For Ga8In2Sb5As5 (Cm), the biaxial strain in the (001) plane giving a mean nearest-neighbour distance of 2.5788 Å, within 0.0020 Å, is located through PET-OMat-S calculations in UPET. The available settings are limited to -2, -1, 0, +1 and +2 %. No other values can be run.

The search begins at -2 %, with a result of 2.5443 Å. Stretching a crystal usually moves its atoms apart. As the value is too low, 0 % is the next setting to try. It gives 2.5670 Å. A straight-line estimate gives about +1.0 %. The nearest setting, +1 %, yields 2.5779 Å. That meets the target within the tolerance. The search stops here after three runs.